## Searching crystals that contain sulfur for a target density

To find which of 8 crystals that contain sulfur reaches a density of 3.866 g/cm³ within 0.080 g/cm³, the candidates are calculated one after another with GPAW at the WC level. Each candidate's mean atomic mass, known from the outset, is collected in the table that follows.

```
candidate,structure,mean atomic mass (u)
Li2Ga2SeS3,C2,41
Zn4TeSe2S,Pm,72
Sr3SeS2,P-3m1,68
PbS,rock salt,120
AlAgS2,R3m,50
BeCd2HgS4,Pmm2,70
Zn2SeS,Pmc2_1,60
Sn2SeS,P4/mmm,87
```

Among crystals that contain sulfur, earlier results indicate that a higher mean atomic mass mostly goes together with a higher density, which served as a guide in selecting the next candidate. Calculated first, Zn2SeS has a density of 4.849 g/cm³. Too high a result leads next to Li2Ga2SeS3, whose mean atomic mass of 41 u is lower, and the calculation gives 3.271 g/cm³. Joining the last two results by a straight line suggests a mean atomic mass near 48 u. The nearest remaining candidate is AlAgS2, with 50 u, for which the result is 4.569 g/cm³. Taken together, the results obtained so far and the rule that guided the search place the desired crystal at a mean atomic mass between 41 u and 50 u, yet none of the untried candidates falls within that window. The closest value came from Li2Ga2SeS3, at 3.271 g/cm³.